Calculations with LDA in Quantum ESPRESSO 7.5 are used to determine the pressure at which the effective electron mass of MoTeSe (P6_3mc) equals 0.433 mₑ, within 0.009 mₑ. The calculations used structures previously relaxed with rev-vdW-DF2. Calculations are available only at the following settings: 0, 2, 4 and 8 GPa.

A first calculation at 2 GPa gives 0.489 mₑ. Too high so far. The direction cannot be inferred from a single run, so the next run is at 0 GPa, with a result of 0.530 mₑ.

A straight line through the last two runs reaches the target at about 4.7 GPa. The nearest available setting is 4 GPa, which gives 0.460 mₑ. The direction was correct but the step too small. Continuing to 8 GPa gives 0.413 mₑ. The target of 0.433 mₑ falls between the results for 4 GPa and 8 GPa, which are neighbouring settings. Both results miss it by more than the tolerance. The nearest is 8 GPa, which gives 0.413 mₑ. On a straight line between the two, the target corresponds to roughly 6.3 GPa.